The question addressed here is what pressure gives InNiCu (P3m1) a mean nearest-neighbour distance of 2.59 Å, within 0.01 Å. It is answered by a sequence of SevenNet-0 calculations in SevenNet. Calculations are available only at the following settings: 0, 5, 10 and 15 GPa.

A first calculation at 5 GPa returns 2.57 Å. So far the result is too low. It is known that pressure usually brings the atoms closer together. The search therefore moves to 0 GPa, which yields 2.59 Å. The result is within the tolerance, so no further run is needed. In total, two runs were made.